Pressure required for a specified density in Lu2MgO4 (I4/mmm)

For Lu2MgO4 (I4/mmm), the pressure is varied until the density equals 9.283 g/cm³ within 0.020 g/cm³. Each run is a MACE-MPA-0+D3(BJ) calculation in MACE. Only the settings 0, 1.5, 3, 4.5 and 6 GPa can be run.

Run 1 at 0 GPa: 9.249 g/cm³.

The current value is too low. Since pressure raises the density, the next run uses 1.5 GPa. It gives 9.340 g/cm³. The results for the adjacent settings 0 GPa and 1.5 GPa enclose 9.283 g/cm³, yet each lies outside the tolerance. The closest result belongs to 0 GPa and amounts to 9.249 g/cm³. Joining the two results by a straight line gives an estimate of about 0.6 GPa for the target.